### Protocol: selecting one of the crystals of space group P-6m2 that contain nitrogen by its elastic constant C12

Using UPET with PET-MAD-S 1.6, I determine which of 15 crystals of space group P-6m2 that contain nitrogen has an elastic constant C12 of 197.80 GPa, to within 5.00 GPa, by calculating one candidate after another. The table below lists the formation energy of each candidate, taken from earlier calculations.

| candidate | formation energy (eV/atom) |
|---|---|
| W2Mo3N5 | −0.347 |
| W2MoN3 | −0.281 |
| HfGaN2F | −1.387 |
| Zr3HfN4 | −1.965 |
| ZrHfN2 | −1.953 |
| Hf2WMoN4 | −1.026 |
| Zr2WMoN4 | −0.947 |
| V2SiS2N2 | −0.997 |
| HfInN2F | −1.063 |
| Ta2NbCN2 | −1.071 |
| TiW2CN2 | −0.859 |
| TaW2N3 | −0.539 |
| HfAlN2F | −1.818 |
| ScV2N2Cl | −1.284 |
| TiNb5N6 | −1.440 |

Earlier results for crystals of space group P-6m2 that contain nitrogen show that those with a higher formation energy mostly have a higher elastic constant C12. I use this to guide the choice of the next candidate. The first candidate is ZrHfN2, which gives 87.06 GPa. With the result below the target, I go to a higher formation energy and calculate V2SiS2N2 (−0.997 eV/atom). It gives 133.73 GPa. Too low. The next candidate has a higher formation energy: TaW2N3 (−0.539 eV/atom). The result is 184.14 GPa. A straight line through the last two results puts the target at a formation energy of about −0.415 eV/atom. Among the remaining candidates, W2Mo3N5 comes nearest (−0.347 eV/atom). It gives 188.50 GPa. Since the result falls short of the target, I choose W2MoN3, with a higher formation energy of −0.281 eV/atom. It yields 199.53 GPa. This crystal is the one I was looking for, so the search ends here.